## What share of Si replaced by Ti brings the band gap of SiO2 (P3_221) to a target value

Using PBEsol in Quantum ESPRESSO, I searched for the share of Si replaced by Ti at which SiO2 (P3_221) has a band gap of 3.46 eV, within 0.10 eV. The available runs are at 0, 33.3, 66.7 and 100 %, and computing at any other setting was not possible.

First try: 33.3 %, which gives 4.31 eV. That is too high, and one run doesn't show which way to go, so the second run is at 0 %. It gives 5.74 eV. Based on a straight line through the previous two runs, about 53 % should do it. Running at 66.7 %, the nearest option, gives 3.68 eV. Still short of the target after a step the right way, so the run goes on to 100 %. It gives 3.43 eV. That matches 3.46 eV within tolerance, so the search is done.